Sought is the strain along a shortest lattice vector under uniaxial stress at which InSe (single layer) has an ionisation energy of 5.651 eV, within 0.005 eV. Calculations with rSCAN in VASP 6.6.1 are used. Relaxation of the crystal structures had been carried out with PBEsol in advance. Only 0, +1, +2 and +4 % are supported as settings for new runs.

Starting at 0 %, the result is 5.702 eV. The opening run at the outermost setting gave too high a value. The search was accordingly continued on the only side left, with +1 %, for which 5.675 eV was obtained. Linear estimation from the last two runs gives about +1.9 %. The run is made at +2 %, the closest available, with the result 5.650 eV. With this, 5.651 eV is matched within the tolerance after three runs, and the search is closed.